We asked at which biaxial strain in the (0001) plane the density of GaN (wurtzite) reaches 6.276 g/cm³, to within 0.010 g/cm³, and answered this with SCAN calculations in VASP. Runs could be performed only at -3, -2, -1 and 0 %.

We started at 0 %, which gives 6.099 g/cm³. At this point the value is too low. It is known that stretching a crystal usually lowers its density. Following this, we chose −2 %, which gives 6.281 g/cm³.

This is within the tolerance, so the search is complete. Interpolation between the runs suggests that the value equals 6.276 g/cm³ at about −1.95 %.